The electron affinity of K2S (antifluorite) was to be brought to 0.77 eV, within 0.01 eV, by choice of the thickness of a film with (111) faces. The runs used r2SCAN in GPAW. The set of settings was fixed in advance at 4.2, 8.5, 12.7 and 17 Å, so runs could be made at these values only.

At 4.2 Å, the first run gave 0.88 eV. With the first run already at the end of the available settings and its result too high, only one side was left to search. The run at 8.5 Å followed and gave 0.80 eV. Still short of the target after a step in the right direction, the search continued to 12.7 Å. It gave 0.77 eV. This was close enough to 0.77 eV, and the search was closed after three runs.